### Setting the electron affinity of GeSe (Pnma) by means of number of layers

At which number of layers does the electron affinity of GeSe (Pnma) come to 3.180 eV, within 0.020 eV? The search answers this with HSE06@PBE calculations in GPAW. Before these calculations, all structures were relaxed with rev-vdW-DF2. Calculations are available only at 1, 2, 3 and 4 layers.

At 4 layers, the first run gives 3.475 eV. A value that is too high came from the first run. That run used a setting at the end of the range. The remaining candidates all lie on one side. 2 layers comes next. The result is 3.350 eV. The direction is right, the step too short. The next setting is 1 layer. It yields 3.175 eV. The result matches the target of 3.180 eV within the tolerance. No further run is needed.